Which of 12 crystals that contain arsenic has a minimum direct gap of 5.100 eV, within 0.040 eV? To find out, we calculate the minimum direct gap for one candidate after another with PBEsol in the unnamed code. Below is the formation energy of every candidate as obtained in earlier calculations.

```
candidate    structure  formation energy (eV/atom)
Al3InAs2P2          C2                       -0.43
KTlAs2F12          P-1                       -2.31
CaLa3As3S        P-6m2                       -1.31
SrLa3As3S        P-6m2                       -1.36
Al6Sb3As2P          Pm                       -0.26
Al5SbAs4          Imm2                       -0.36
Sr2Ca2As2O        Imm2                       -1.68
ZnSiAsP     I2_12_12_1                       -0.24
In5AsP4            I-4                       -0.21
Al3As2P           Imm2                       -0.48
Ba2PbAs2        Cmc2_1                       -0.86
Al2SbAs            R3m                       -0.24
```

To pick candidates, we rely on what earlier results for crystals that contain arsenic show: those with a higher formation energy mostly have a smaller minimum direct gap.

The search begins with Al3As2P, at 1.470 eV. Because the result is too low, we choose KTlAs2F12 next, whose formation energy of -2.31 eV/atom is lower. Its value is 5.073 eV. This is the crystal we were looking for, so the search ends here, after two runs.